## Looking through films with (100) faces for a given ionisation energy

The question is which of 14 films with (100) faces has an ionisation energy of 4.80 eV, within 0.10 eV. The ionisation energy is calculated for one candidate at a time with r2SCAN in VASP. Structural relaxation was done beforehand with PBEsol.

The following table shows the band gap of the candidates, as obtained in earlier calculations.

```
candidate        crystal structure                    film  band gap (eV)
SiO2(100)                 P4_12_12                  10.1 Å            3.1
In5SbAs4(100)                I-4m2                   4.4 Å            1.4
ZrTiO4(100)                 Pmn2_1                   3.9 Å            4.7
Si3Sn2C(100)                  Imm2                  11.2 Å            0.2
In2Te5(100)                   I4/m                  12.0 Å            1.2
SrZrO3(100)                   Pnma                   8.7 Å            4.1
Cs2SnBrCl5(100)               I4mm                  14.8 Å            2.8
AlPS4(100)                     I-4                   8.3 Å            2.3
KMg3In2Bi3(100)                  –  7 Å, In at the surface            0.3
AgIO4(100)                   I-42m                   7.8 Å            0.5
CoSbS(100)                  Pmn2_1                   3.6 Å            0.3
Pb4TeSe3(100)                 C2/m                  21.4 Å            0.8
ZrSiO4(100)                  I-4m2                   5.6 Å            3.7
KLaTiO4(100)                P4/nmm                   5.7 Å            2.7
```

Among films with (100) faces, the band gap and the ionisation energy have mostly risen together in earlier results: where the band gap is larger, the ionisation energy is usually higher. The search uses this as a guide.

ZrTiO4(100) is calculated first and gives 7.92 eV. That is too high, so the next candidate should have a smaller band gap: Pb4TeSe3(100), with 0.8 eV. It gives 5.27 eV. Since the value is too high, a smaller band gap is needed. Si3Sn2C(100) has 0.2 eV and gives 4.80 eV. That matches the target of 4.80 eV, and the search stops after three runs.